Here the question is which of 11 crystals of space group P3m1 reaches a minimum direct gap of 6.7 eV within 0.2 eV, answered by calculating one candidate at a time with PBE0@PBE in GPAW. Structural relaxation had been carried out separately with PBEsol, prior to the calculations reported here.

Below, the candidates are listed together with their mean atomic mass, which is known beforehand.

```
candidate,mean atomic mass (u)
Al2GaN3,27.6
AlB5N6,13.8
ZnCd3S4,66.4
AlGa2In3P6,58.1
MgZn2CdO4,41.4
Ga5InN6,45.6
ZnCd3Se4,89.8
Mg4SiGeO8,23.3
MgGeN2,31.2
ZnCd3Te4,114.1
Lu2AsN,109.7
```

In earlier results for crystals of space group P3m1, a higher mean atomic mass usually came with a smaller minimum direct gap. Candidates were selected with this in mind.

The first candidate is Lu2AsN, with a calculated minimum direct gap of 2.3 eV. Below target. Next is Mg4SiGeO8, chosen for its lower mean atomic mass (23.3 u), with the result 6.6 eV. This crystal is therefore the one sought, and the search ends here.